## Screening crystals of three elements by Young's modulus

The question here is which of 16 crystals of three elements has a Young's modulus of 375.9 GPa, within 10.0 GPa. We calculate the Young's modulus for one candidate at a time, using PET-MAD-S 1.6 in UPET 0.3.1.

We start from results that are already available. Earlier calculations give the following values of volume per atom for the candidates.

```
candidate,structure,volume per atom (Å³)
Pb2SbCl,P3m1,36.97
Ru4GeSn3,R3,16.58
Zn4Te3Se,I-42m,26.97
YAgS2,P-42_1m,21.93
Zr2Nb3N5,R-3m,11.34
Ti2SiGe,P2_1/m,15.41
KAlF4,I-4m2,15.27
CuAu2Pt3,C2/m,15.43
MoSiC2,P-4m2,11.68
Ta3VC4,Pm-3m,10.66
Sc5AlN6,C2/m,10.80
GaInS2,P4/mmm,20.19
Si4Ge5C,R3m,19.54
ScZn3B,Pm-3m,14.50
VWSi2,Pmmm,13.37
Zn5Cd2Se7,R3m,24.40
```

In crystals of three elements, as earlier results show, the Young's modulus mostly decreases as the volume per atom becomes larger. This served as our guide in the search. First we calculate Zn4Te3Se and obtain 64.2 GPa. Too low, so we move to a smaller volume per atom. The candidate Ta3VC4 has 10.66 Å³ and gives 381.6 GPa. This is within the tolerance of the target value, so this crystal is the one we wanted and no further candidates need to be checked.